Question: at what biaxial strain in the (110) plane does the in-plane stress of FeCo6Pt (P4/mmm) reach 2.729 GPa, within 0.500 GPa? I answered this with PET-OMat-S calculations in UPET. The setting can only take the values -1.5, -0.75, +0.75 and +1.5 %.

I began at −0.75 % and got −2.396 GPa. Current result: too low. More stretching needs more tensile stress, so the correction points one way, and +0.75 % is the next run. It gives 2.566 GPa. The target was 2.729 GPa, and this result is within the tolerance, which ends the search.